Matching the minimum direct gap of YSc2In2N5 (Imm2) to a goal through the biaxial strain in the (001) plane

We want to find the biaxial strain in the (001) plane at which YSc2In2N5 (Imm2) has a minimum direct gap of 0.898 eV, give or take 0.020 eV. To find it, we run optB88-vdW calculations in SIESTA 5.4.2. The structures used here come from an earlier relaxation with r2SCAN. The available settings are limited to -2, -1, 0, +1 and +2 %.

The first run, at 0 %, gives 1.004 eV. Since the value is too high and one run shows no direction, we add a run at +2 %. It comes out at 1.074 eV. A straight line through the last two runs reaches the target at about -3.0 %. The nearest setting available is -2 %, which gives 0.850 eV. Drawing a straight line through the last two results, we expect the target near -1.1 %. We take the closest available setting, -1 %, and get 0.932 eV. The search ends without a match. The target of 0.898 eV falls between the results of the neighbouring settings -2 % and -1 %, yet both miss it by more than the tolerance. Of the two, -1 % comes closest with 0.932 eV. Drawing a straight line between them puts the target at about -1.4 %.